# A target band gap among crystals that contain beryllium

Target: a band gap of 1.43 eV, within 0.10 eV, among 15 crystals that contain beryllium. Each candidate is calculated in turn using LDA in Quantum ESPRESSO.

For each candidate, the mean nearest-neighbour distance from earlier calculations is as follows.

| candidate | mean nearest-neighbour distance (Å) |
|---|---|
| Be3HgSe2S2 (Pmm2) | 2.184 |
| BeS (zinc blende) | 2.076 |
| NaBeAs (P6_3/mmc) | 2.470 |
| BeCd2Te2Se (P3m1) | 2.547 |
| CaBe2P2 (P-3m1) | 2.326 |
| CaBe3O8 (R-3) | 1.616 |
| BaBeSe2 (P3m1) | 2.425 |
| BeSe (NiAs type) | 2.416 |
| Be2TeS (P-4m2) | 2.196 |
| ZnBeS2 (P-4m2) | 2.149 |
| NaBeP (P6_3/mmc) | 2.393 |
| MgBe2P2 (P-3m1) | 2.268 |
| MgBe2N2 (P-3m1) | 1.832 |
| BeO (wurtzite) | 1.624 |
| BeHgS2 (R3m) | 2.171 |

Earlier results for crystals that contain beryllium show that those with a larger mean nearest-neighbour distance mostly have a smaller band gap, which guides the choice.

A first calculation, for MgBe2P2, gives 0.48 eV.

The last result is too low, so a crystal with a smaller mean nearest-neighbour distance comes next: ZnBeS2, at 2.149 Å. It gives 2.83 eV.

A linear estimate from the last two results places the target near a mean nearest-neighbour distance of 2.220 Å. The closest remaining candidate is Be2TeS, at 2.196 Å, which gives 1.38 eV.

This crystal is the one sought, and the search ends.